### A crystal with the target effective electron mass among crystals that contain selenium

I want to find which of 14 crystals that contain selenium has an effective electron mass of 0.170 mₑ, within 0.020 mₑ. I calculate the effective electron mass one candidate at a time with optB88-vdW in CP2K. The crystal structures were relaxed beforehand with PBE+D3(BJ), not with the method used here. For reference, here is the band gap of every candidate from earlier calculations.

| candidate | band gap (eV) |
|---|---|
| WMoTe2Se2 (P3m1) | 0.7 |
| ScInSe3 (P3m1) | 1.0 |
| Bi2Sb2Te4SeS (Cm) | 0.3 |
| Hf2Se3S (P3m1) | 0.4 |
| Mo4Se7S (P3m1) | 0.6 |
| Hf3Se2S4 (P-3m1) | 0.6 |
| In4SeS3 (P3m1) | 0.6 |
| Bi2SeO5 (Aem2) | 2.8 |
| GaInSe2 (P6_3mc) | 0.3 |
| Hf3SeS5 (P3m1) | 0.5 |
| Hf3TeSe2S3 (P31m) | 0.4 |
| W2TeSe3 (P2_1/m) | 0.7 |
| W2Te3Se (P-6m2) | 0.4 |
| In3Se2S (Cm) | 0.4 |

Among crystals that contain selenium, a larger band gap has mostly gone with a larger effective electron mass in earlier results, so I let that guide which candidate to try.

The first candidate is Mo4Se7S, and its effective electron mass comes out as 0.612 mₑ. The result is too high. Next is Bi2Sb2Te4SeS, whose band gap is smaller at 0.3 eV, and it gives 0.181 mₑ. That matches the target of 0.170 mₑ, so the search ends here after two runs.